# Finding the biaxial strain in the (0001) plane that gives Co3Sn2S2 (R-3m) a chosen density

Calculations with PBE in VASP 6.6.1 are used to find the biaxial strain in the (0001) plane at which the density of Co3Sn2S2 (R-3m) comes to 7.09 g/cm³, within 0.01 g/cm³. Only the settings -1, -0.5, 0, +0.5 and +1 % are available for runs.

The first run, at 0 %, gives 7.20 g/cm³. Here the value is too high, and stretching a crystal usually lowers its density. This points to +0.5 % as the next setting, which yields 7.15 g/cm³. A linear estimate from the last two results places the target near +1.10 %, so the next run is at +1 %, the closest setting. It gives 7.10 g/cm³. The target, 7.09 g/cm³, is reached within the tolerance, so the search ends.